# Strain along [111] under uniaxial stress and the volume per atom of MnAl (CsCl type): locating a target value

We want the volume per atom of MnAl (CsCl type) to be 11.915 Å³, within 0.010 Å³. The question is which strain along [111] under uniaxial stress gives this. Calculations with LDA in CP2K answer it. Only the following settings can be computed: -1.5, -0.75, 0, +0.75 and +1.5 %.

The first setting is +0.75 %. The value there is 11.897 Å³.

The value so far is too low. We know that stretching a crystal usually gives it more volume. So the next setting is +1.5 %, on the side this points to. It gives 11.946 Å³. The settings +0.75 % and +1.5 % are neighbours. The target 11.915 Å³ lies between their results, but neither result is within the tolerance. The closest is +0.75 %, with 11.897 Å³. A straight line between the two results reaches the target at about +1.03 %.